Searching among crystals that contain gadolinium for a target formation energy

Out of 13 crystals that contain gadolinium, we wanted the one whose formation energy is -2.622 eV/atom, give or take 0.100 eV/atom. Each candidate was calculated in turn with r2SCAN, using VASP.

Earlier calculations give the volume per atom for every candidate, listed here:

```
candidate	structure	volume per atom (Å³)
GdRu2Pb2	I4/mmm	22.72
GdLuO3	P3m1	13.50
Gd2BiN	P4/nmm	24.16
GdSn3	Cu3Au type	25.95
GdRu2Ge2	I4/mmm	17.87
Gd3InN	Pm-3m	23.18
GdLuO3	P-3m1	13.49
GdInN2	R-3m	13.98
Gd2O3	P-3m1	14.21
GdRu2Si2	I4/mmm	16.78
GdInO3	P3m1	13.30
GdInO3	P-3m1	13.22
GdGaO3	cubic perovskite	11.13
```

The choice is guided by earlier results for crystals that contain gadolinium: in those, a larger volume per atom mostly came with a higher formation energy.

The search begins with GdSn3. Its formation energy is -0.421 eV/atom.

This is more than the target, which points toward a smaller volume per atom. GdRu2Si2, with 16.78 Å³, gives -0.932 eV/atom.

That is too high, so the next candidate should have a smaller volume per atom: GdGaO3, with a volume per atom of 11.13 Å³. It gives -2.783 eV/atom.

A straight line through the last two results puts the target at a volume per atom of about 11.62 Å³. Of the crystals left, GdInO3 (P-3m1) comes nearest (13.22 Å³), and it gives -2.695 eV/atom.

This crystal is the answer, since its result is within the tolerance of the target.